The aim is to find, among 10 crystals that contain aluminium, one with an effective hole mass of 0.21 mₑ, to within 0.03 mₑ. Candidates are calculated one after another with PW91, using VASP 6.6.1. Here are the band gaps of all candidates, taken from earlier calculations.

| candidate | structure | band gap (eV) |
|---|---|---|
| Al2O3 | R3m | 4.06 |
| ScAlO3 | P4/mbm | 2.17 |
| Al2AsP | R3m | 1.42 |
| AlGa2As3 | I-4m2 | 0.63 |
| AlGa2P2N | Imm2 | 0.38 |
| AlGaS3 | R3c | 1.41 |
| YScAl2N4 | C2 | 1.07 |
| ScAlO3 | C2/c | 3.93 |
| YAlAsP | Pmm2 | 0.58 |
| AlGa3SbP3 | Pmm2 | 0.47 |

For crystals that contain aluminium, earlier results suggest that band gap and effective hole mass rise together: a larger band gap usually means a larger effective hole mass. This is how the candidates are chosen.

1. The first candidate is Al2AsP, with an effective hole mass of 0.28 mₑ.
2. Since the value lies above the target, we take YScAl2N4, whose band gap is smaller at 1.07 eV. Its result is 0.43 mₑ.
3. The calculation for YScAl2N4 moved away from the target. The band gap does not decide everything, and the search continues from here. Since the value lies above the target, we take AlGa2P2N, whose band gap is smaller at 0.38 eV. Its result is 0.20 mₑ.

That matches the target 0.21 mₑ within the tolerance, and the search ends after three runs.